We searched among 11 crystals that contain calcium for one with a maximum zone-centre phonon frequency without LO shift of 424 cm⁻¹, within 20 cm⁻¹, calculating the maximum zone-centre phonon frequency without LO shift of one candidate at a time with r2SCAN+D3(BJ) in the unnamed plane-wave code. The mean nearest-neighbour distance of each candidate was already known from earlier calculations and is listed below.

```
candidate           mean nearest-neighbour distance (Å)
SrCaSbI (P4/mmm)                                   3.18
CaMgH4O4 (C2/m)                                    1.21
Ca2TaTlO6 (P4/mmm)                                 2.14
CaO (rock salt)                                    2.39
Sr2CaMoO6 (I4/m)                                   2.08
CaTiO3 (R3c)                                       1.97
Ca2Al2Se5 (P-3m1)                                  2.52
Ca2SiGeN4 (I-4)                                    1.93
Ca2LuTaO6 (P4/mmm)                                 2.13
CaClF (P4/nmm)                                     2.54
SrCa2F6 (I4/mmm)                                   2.38
```

The choice was guided by earlier results for crystals that contain calcium: among them, a larger mean nearest-neighbour distance mostly came with a lower maximum zone-centre phonon frequency without LO shift.

We began with CaTiO3 and obtained 842 cm⁻¹. The last value exceeded the target, so Ca2TaTlO6, with its larger mean nearest-neighbour distance of 2.14 Å, was calculated next, giving 837 cm⁻¹. Being too high, the result led to the choice of SrCa2F6, a crystal with a larger mean nearest-neighbour distance of 2.38 Å, which yielded 417 cm⁻¹. The result was within the tolerance of the target, which identified this crystal as the one sought.